Which of 12 crystals of four elements has a minimum direct gap of 0.410 eV, within 0.100 eV? We calculated the minimum direct gap with WC in PySCF 2.15.1, one candidate at a time. Structural relaxation had been done with PBE before these calculations.

For each candidate, the table gives the known mean atomic mass.

\begin{tabular}{lr}
\hline
candidate & mean atomic mass (u) \\
\hline
ZrSnPb2O6 (R3m) & 72.0 \\
CsKSnCl6 (F-43m) & 55.9 \\
GeSn4Te4Se (R3m) & 113.7 \\
Al4SbAsP2 (Pmm2) & 45.8 \\
YScAl2N4 (Pm) & 30.5 \\
Cs2Cd2I3Cl3 (P-4m2) & 97.8 \\
Al6GaBN8 (P-42m) & 22.2 \\
TiSnPb2O6 (Fm-3m) & 67.7 \\
ScAl2GaO6 (R3) & 26.5 \\
LuAl2GaO6 (R3) & 39.5 \\
K2CdSiSe4 (I-4) & 66.8 \\
Ge4SnTe4S (Cm) & 95.2 \\
\hline
\end{tabular}

We guided the choice by a trend seen in earlier results for crystals of four elements. Those with a higher mean atomic mass mostly show a smaller minimum direct gap.

For K2CdSiSe4, the first candidate, the minimum direct gap is 1.920 eV.

The value is too high. The next candidate, Ge4SnTe4S, has a higher mean atomic mass of 95.2 u and gives 0.361 eV.

This crystal meets the target of 0.410 eV, and the search ends.